# Which of the gallium-doped crystals has the wanted maximum gap near the Fermi level?

PBE calculations in Quantum ESPRESSO, done one candidate at a time, are used to find which of 8 gallium-doped crystals has a maximum gap near the Fermi level within 0.100 eV of 0.442 eV.

Earlier calculations provide the distance to the site's neighbours of all candidates, listed here.

| candidate | crystal structure | defect | mean distance to neighbours (Å) |
|---|---|---|---|
| MgZn4O5 | Cm | Ga-doped, cell of 30 atoms | 1.91 |
| ZnCd3Te3Se | R3m | Ga-doped, cell of 32 atoms | 2.76 |
| Mg3Zn2O5 | C2/m | Ga-doped, cell of 30 atoms | 2.12 |
| Si5Ge | Imm2 | Ga-doped, cell of 30 atoms | 2.43 |
| SiGeO4 | I-4 | Ga-doped, cell of 30 atoms | 1.84 |
| CdAl2O4 | spinel | Ga-doped, cell of 56 atoms | 1.92 |
| Hf2SiSnO8 | I-4m2 | Ga-doped, cell of 48 atoms | 1.85 |
| MgZnF4 | Cmmm | Ga-doped, −2% biaxial strain in the (001) plane, cell of 24 atoms | 2.11 |

Earlier results for gallium-doped crystals show that those with a larger distance to the site's neighbours mostly have a smaller maximum gap near the Fermi level, and we use this to guide the choice.

Ga-doped Mg3Zn2O5 is the first candidate. Its result is 2.333 eV.

The value is too high. Ga-doped ZnCd3Te3Se, whose distance to the site's neighbours is larger at 2.76 Å, comes next and gives 0.234 eV.

This is too low, so we move to a crystal with a smaller distance to the site's neighbours: Ga-doped Si5Ge, with 2.43 Å. It gives 0.555 eV.

The outcome of this search is negative. Based on the results in hand and on the rule that steered the choice of candidates, we expected the right crystal to have a distance to the site's neighbours somewhere between 2.43 Å and 2.76 Å. The remaining candidates all lie outside that range, so no further run was set up. Of the crystals computed, Ga-doped Si5Ge gave the nearest value, 0.555 eV.